Searching among crystals of space group Cmc2_1 for a target band gap

To find which of 11 crystals of space group Cmc2_1 reaches a band gap of 5.6 eV within 0.2 eV, the candidates are calculated one by one with LAK in VASP. Relaxed structures were taken from a prior step with PBEsol. Already known for all candidates, the mean atomic mass is collected in the table below.

| candidate | mean atomic mass (u) |
|---|---|
| Ge2N2O | 38 |
| YAl2N3 | 31 |
| TaAlO4 | 45 |
| NiPt3Si4 | 95 |
| Si2N2O | 20 |
| ScTaO4 | 48 |
| MnS | 43 |
| Ag2GeS3 | 64 |
| BaNiF4 | 45 |
| BaCuF4 | 46 |
| ZnCd2Te3 | 112 |

Earlier results for crystals of space group Cmc2_1 show that those with a higher mean atomic mass mostly have a smaller band gap. This guides the choice among the candidates.

1. With NiPt3Si4 as the first candidate, the result is 0.0 eV.
2. Since the value is too low, a crystal with a lower mean atomic mass is chosen next. This is Si2N2O, with 20 u, and it gives 5.6 eV.

Here the tolerance is met, and this crystal is the one that was looked for.